# Target surface energy for Ir3W (P6_3/mmc): search over the thickness of a film with (0001) faces

The surface energy of Ir3W (P6_3/mmc) is to be brought to 2.478 J/m², within 0.007 J/m², by choice of the thickness of a film with (0001) faces. Runs at several settings are calculated with MACE-MPA-0 in MACE. Runs can be performed at the following settings only: 4.4, 6.6, 8.8 and 11 Å.

A starting run at 6.6 Å yields 2.589 J/m².

This lies above the target. To see which way to go, a second run is made at 8.8 Å, which gives 2.496 J/m².

The search is continued in the same direction, to 11 Å. This gives 2.475 J/m².

With this, the target of 2.478 J/m² is met within the tolerance, and the search is ended.